**Choosing the share of Cd replaced by Mg at which CdO (zinc blende) attains a required mean nearest-neighbour distance**

For CdO (zinc blende), which share of Cd replaced by Mg gives a mean nearest-neighbour distance of 2.1375 Å, within 0.0200 Å? We answer this with calculations in SIESTA, using PBEsol. Only the settings 0, 25, 50, 75 and 100 % are available for calculation.

We begin at 100 %, which gives 1.9900 Å. With the first run already at an end of the range and its value too low, there was just one direction left to go. Moving that way to 75 % gave 2.0202 Å. Moving in the same direction, since the last step did not go far enough, we try 50 % and obtain 2.0460 Å.

The last step went the right way but not far enough, so the next run is at 25 %, further on. It gives 2.0694 Å. The direction was right, but the step fell short, so we continue to 0 %. The result is 2.1917 Å. The search ends without a setting that fits. Between 0 % and 25 %, which sit next to each other among the available settings, the results bracket 2.1375 Å but both miss the tolerance. The nearer one is 0 %, giving 2.1917 Å, and a straight-line estimate places the target at about 11 %.